At which pressure does the lattice parameter a of Al2Ga2Se3S (P3m1) reach 3.5654 Å, to within 0.0050 Å? Calculations with LDA in VASP are used to find out. The choice of settings is limited to 0, 1.5, 3 and 6 GPa, and no further values can be calculated.

A first calculation at 0 GPa yields 3.6663 Å. The value so far is too high. Since pressure usually shortens the lattice parameters, the next setting to try is 3 GPa, which gives 3.6125 Å.

Drawing a straight line through the last two results, we expect the target at about 5.6 GPa. The nearest setting we can use is 6 GPa. It gives 3.5659 Å. The result falls within the tolerance, so no further runs are needed. In all, three runs were made.